Target: an effective electron mass of 0.38 mₑ, within 0.01 mₑ, among 11 crystals that contain arsenic. Calculations run one candidate at a time, with PBE in VASP. The candidates, with band gap as known from earlier calculations:

```json
[
  {"candidate": "ZnSiAsP", "structure": "I2_12_12_1", "band gap (eV)": 1.20},
  {"candidate": "Al3GaB2As4P2", "structure": "Cm", "band gap (eV)": 0.33},
  {"candidate": "Al2In4AsP5", "structure": "Pm", "band gap (eV)": 0.79},
  {"candidate": "Al8Bi2SbAs5", "structure": "I-42m", "band gap (eV)": 0.44},
  {"candidate": "Al3In2As3P2", "structure": "Cm", "band gap (eV)": 1.09},
  {"candidate": "AlGa4As4P", "structure": "Cm", "band gap (eV)": 0.72},
  {"candidate": "Ga3AsP2", "structure": "P3m1", "band gap (eV)": 0.94},
  {"candidate": "Ga4As3P", "structure": "P-43m", "band gap (eV)": 0.48},
  {"candidate": "LaCuAsCl", "structure": "R3m", "band gap (eV)": 1.83},
  {"candidate": "Al6Sb4AsP", "structure": "C222", "band gap (eV)": 0.85},
  {"candidate": "AlGa5As5P", "structure": "Pm", "band gap (eV)": 0.55}
]
```

Earlier results for crystals that contain arsenic show that those with a larger band gap mostly have a larger effective electron mass. This guides the choice.

Ga4As3P is calculated first and gives 0.03 mₑ. That is below the target, so the next candidate should have a larger band gap: Al3In2As3P2, whose band gap is 1.09 eV. It gives 0.09 mₑ. To raise the result, the next crystal has a larger band gap: LaCuAsCl, at 1.83 eV. Its calculation gives 1.19 mₑ. Following a straight line through the last two results, a band gap of about 1.29 eV should fit. ZnSiAsP, with 1.20 eV, is the nearest remaining and gives 0.36 mₑ. Target 0.38 mₑ not reached. The rule behind the search and the results to date point to a band gap between 1.20 eV and 1.83 eV. No untried candidate lies there. The closest result came from ZnSiAsP, with 0.36 mₑ.